This entry records the search for the strain along [111] under uniaxial stress at which the mean nearest-neighbour distance of RuSi (P2_13) reaches 2.3976 Å, within 0.0004 Å. Each run is a PBE calculation performed in VASP. Calculations are available only at the following settings: -3, -1.5, 0, +1.5 and +3 %.

At 0 %, the initial calculation yields 2.3928 Å. So far the result is too low. It is known that stretching a crystal usually moves its atoms apart. The search therefore moves to +3 %, which yields 2.3975 Å. This value meets the target of 2.3976 Å within the tolerance, which concludes the search.